This brief records a search for the strain along [11-20] under uniaxial stress that brings the volume per atom of Si2Ge5C (P3m1) to 19.999 Å³, to within 0.030 Å³, using MACE-MPA-0 as implemented in MACE. The admissible settings are limited to -3, -1.5, 0, +1.5 and +3 %.

Starting at -1.5 %, the value obtained is 19.727 Å³. At this stage the result is too low. It is known that stretching a crystal usually gives it more volume. The search therefore moves to +1.5 %, where the value is 20.003 Å³. This lies within the tolerance, and the search ends here.